To find a crystal among 8 crystals that contain scandium whose effective hole mass equals 0.61 mₑ within 0.02 mₑ, we calculated the effective hole mass candidate by candidate using BLYP in SIESTA. Prior to these calculations, the crystal structures were relaxed with PBEsol. The candidates and their band gap, taken from earlier calculations, are summarised in the following table.

```
candidate   structure  band gap (eV)
YSc3In3N7         R3m            0.9
ScTaO4          P-4m2            2.5
CaSc2ZrO6         R32            3.2
Sc3Ga2InN6         Cm            1.4
Sc2GaInO6       P-6m2            2.4
La2ScAlO6        I4/m            3.7
ScAlInN3         P3m1            1.3
YSc3Ga3N7         R3m            0.6
```

Among crystals that contain scandium, earlier results indicate that a larger band gap is mostly accompanied by a larger effective hole mass. This relation was used to select the next candidate.

The initial calculation, for CaSc2ZrO6, gives 0.82 mₑ. The value exceeds the target, and we therefore selected Sc2GaInO6, whose band gap of 2.4 eV is smaller. Its calculation gives 1.24 mₑ. Against the rule of thumb, Sc2GaInO6 yields a value further from the target, so the band gap alone cannot account for the trend. We continued with the candidates still left. As the value lies above the target, the search continued with YSc3Ga3N7, which has a smaller band gap of 0.6 eV and gives 0.61 mₑ. This result, 0.61 mₑ for YSc3Ga3N7, meets the target of 0.61 mₑ after three runs.